The question to be answered is at which strain along [0001] under uniaxial stress the volume per atom of ReSnSeS3 (P3m1) reaches 20.510 Å³, within 0.030 Å³. It is answered by calculations with PBE+D3(BJ) in VASP. The settings at which a calculation may be performed are restricted to -1.2, 0, +1.2 and +2.4 %.

A first run is made at 0 %, and a value of 20.282 Å³ is obtained.

It is known that stretching a crystal usually gives it more volume. With the current value too low, the setting is therefore moved to +1.2 %, and 20.496 Å³ is obtained.

The target of 20.510 Å³ is thus met within the tolerance, and the search is complete after two runs.